This search covers 11 crystals that contain selenium. It looks for a band gap of 3.909 eV, within 0.100 eV. Each run is an HSE06@PBE calculation in GPAW 26.7.0 for a single candidate. The calculations used structures relaxed earlier with PBEsol. Known mean atomic masses of the candidates:

```
candidate     structure  mean atomic mass (u)
Cs2SeI3Br3          R3m                 107.2
Ba2TaBiSe6        Fm-3m                 113.8
Pb2SeS             Pmmn                 131.4
K2Li2SeS           Imma                  33.9
Y2SeO2           I4/mmm                  57.8
ZnCd4SeS4            Cm                  72.2
Bi3SbTe5Se           Cm                 146.6
Pb4SeS3           Pm-3m                 125.5
Zn8Cd2TeSeS8         Pm                  60.5
Zn5PbTe5Se         P3m1                 104.3
Ag2SeBr6          Fm-3m                  86.0
```

Among crystals that contain selenium, a higher mean atomic mass mostly goes with a smaller band gap. Earlier results show this. The search uses it as a guide. Run 1: Zn8Cd2TeSeS8. Result: 1.555 eV. Since the value is too low, K2Li2SeS follows. Its mean atomic mass of 33.9 u is lower. The calculation gives 3.875 eV. The condition is fulfilled by this crystal. No further candidates are examined.